## GaCuO2 (R-3m): determination of the pressure required for a specified density

The aim is to establish, by PBEsol calculations in ABINIT, the pressure at which the density of GaCuO2 (R-3m) equals 6.62 g/cm³ to within 0.02 g/cm³. For this study, calculations are possible at 0, 2.5, 5 and 10 GPa and at no other setting.

Starting at 5 GPa, the value obtained is 6.45 g/cm³.

It is known that pressure raises the density. As the present value is too low, the next run uses 10 GPa, which returns 6.63 g/cm³.

The value falls within tolerance, which concludes the search after two runs.

An interpolation between the results places an exact 6.62 g/cm³ at about 9.72 GPa.